# Share of Ga replaced by Tl and the lattice parameter c of GaCuSe2 (I-42d)

For GaCuSe2 (I-42d), the share of Ga replaced by Tl is varied until the lattice parameter c lies within 0.0100 Å of 11.1641 Å. The lattice parameter c at each setting is calculated with PBEsol in the unnamed plane-wave code. Runs are available only at 0, 6.25, 10 and 25 %.

We begin at 6.25 % and obtain 11.1209 Å.

Since the result lies below the target and the direction of change is not yet known, a second run follows at 0 %: 11.0749 Å.

A straight line through the last two runs reaches the target at about 12.1 %. The nearest available setting, 10 %, gives 11.1574 Å.

The value falls inside the tolerance, and the search ends here.